This record asks which of 13 crystals that contain cadmium has a band gap of 1.45 eV, to within 0.06 eV. The band gap is calculated for one candidate at a time with r2SCAN+D4 in VASP. The calculations use structures previously relaxed with a different method, r2SCAN. The mean atomic mass of each candidate is already known and is listed below.

| candidate | structure | mean atomic mass (u) |
|---|---|---|
| MgZnCd2O4 | Amm2 | 47 |
| CdHgAs4 | F222 | 102 |
| Mg3Zn2CdTe6 | P3m1 | 90 |
| Cd5Te3Se2 | Cm | 110 |
| Al2GaCd3As3Se3 | Cm | 77 |
| MgCd2HgTe2S2 | Cm | 96 |
| ZnCd2Hg3Te3S3 | Cm | 114 |
| GaCdAsSe | R3m | 84 |
| Mg5Cd6HgTe6S6 | P31m | 81 |
| Cd4As2Se | P-6m2 | 97 |
| Mg3Zn2CdO6 | P3m1 | 34 |
| ZnCd2SeS2 | I-4m2 | 72 |
| AlCdAsSe | R3m | 73 |

Earlier results for crystals that contain cadmium show that those with a higher mean atomic mass mostly have a smaller band gap, and this guided the choice of candidates.

Starting with CdHgAs4, the calculated band gap is 0.00 eV. To bring the value up, a candidate with a lower mean atomic mass is needed. MgZnCd2O4, whose mean atomic mass is 47 u, gives 0.84 eV. The value is below the target, so Mg3Zn2CdO6 is chosen for its lower mean atomic mass of 34 u. Its result is 1.42 eV. As this is close enough to the target of 1.45 eV, no further crystals were examined.